# Which of the crystals of space group P3m1 has the required minimum direct gap

The aim is to find, among 11 crystals of space group P3m1, one with a minimum direct gap of 1.82 eV to within 0.06 eV. Each candidate was calculated in turn with PBE in VASP 6.6.1.

Known values of the mean atomic mass for the candidates are as follows.

```
candidate    mean atomic mass (u)
TiHgN2                         69
CuAgBr2                        83
Zn3Cd5SeS7                     66
LiAuCl2                        69
YScGaN3                        41
Si7Ge5                         47
Zn5SnS6                        53
MgGePN                         35
Al3GaIn2As6                    69
BePb2SeS2                      94
Mg6TeSe2S3                     44
```

Among earlier results for crystals of space group P3m1, those with a higher mean atomic mass mostly have a smaller minimum direct gap, which guides the choice here. First up is CuAgBr2: its minimum direct gap comes out at 0.39 eV. That is too low, so next is a crystal with a lower mean atomic mass: MgGePN, at 35 u. It gives 1.79 eV. So this is the one, and the search is complete after two runs.